The question addressed here is which biaxial strain in the (0001) plane gives GaIn3Se3S (P3m1) an effective hole mass of 0.150 mₑ, with a tolerance of 0.004 mₑ. The answer is obtained from PBE+D3(BJ) calculations in GPAW. The set of admissible settings is restricted to -1, -0.5, 0, +0.5 and +1 %.

The first run, at 0 %, gives 0.170 mₑ. The result lies above the target. To establish which way the value moves, a further run is made at -0.5 %. It yields 0.191 mₑ.

A straight line through the last two runs reaches the target at about +0.48 %. The nearest available setting is +0.5 %, which gives 0.147 mₑ. This result is within the tolerance, and the search ends after three runs.